Calculations with r2SCAN in the unnamed plane-wave code were run one candidate at a time to find which of 12 crystals that contain titanium had an elastic constant C44 of 44 GPa, within 3 GPa. Before the search began, we collected the formation energy of each candidate from earlier calculations, as shown in the table.

```
candidate           formation energy (eV/atom)
TiTaRuW (F-43m)                        -0.1185
Ti2AlRu (P4/mmm)                       -0.5601
BaCaTi2O6 (Fm-3m)                      -3.3744
Ti2InNi2P (R3m)                        -0.6184
TiTaN2 (P-6m2)                         -1.5650
Ti3NbN4 (P4/mmm)                       -1.7343
TiAlAg (I4mm)                          -0.2163
Ti2CuRu (P4/mmm)                       -0.4353
HfTiPC (P4/mmm)                        -0.7977
TiMoC2 (P4/mmm)                        -0.5545
Ti2TaW (Heusler)                        0.1345
Zr2TiTaN4 (P4/mmm)                     -1.6676
```

The choice of the next candidate followed earlier results for crystals that contain titanium, in which a higher formation energy was mostly accompanied by a lower elastic constant C44.

The search began with Zr2TiTaN4. Its elastic constant C44 was calculated as 134 GPa. Since the value was too high, the next candidate had a higher formation energy. This was Ti2TaW, with a formation energy of 0.1345 eV/atom, and it gave 42 GPa. This crystal met the requirement, and no further candidates were checked.